### A prescribed in-plane stress for Co3Ni2Si10 (C2/m) and the biaxial strain in the (001) plane required to reach it

It is asked at which biaxial strain in the (001) plane the in-plane stress of Co3Ni2Si10 (C2/m) reaches 4.037 GPa, within 0.500 GPa. The question is answered by calculations with PBE in VASP. The settings open to calculation are restricted to -2.4, -1.2, +1.2 and +2.4 %.

The starting point is +1.2 %, for which 2.948 GPa is found.
The value obtained so far is too low. Since more stretching needs more tensile stress, the next run is made at +2.4 %, which gives 5.644 GPa.
The search ends without a setting that satisfies the tolerance. The target of 4.037 GPa is enclosed by the results for +1.2 % and +2.4 %, two neighbouring settings, and the smaller deviation is found at +1.2 %, where the value is 2.948 GPa. Linear interpolation places the target at about +1.7 %.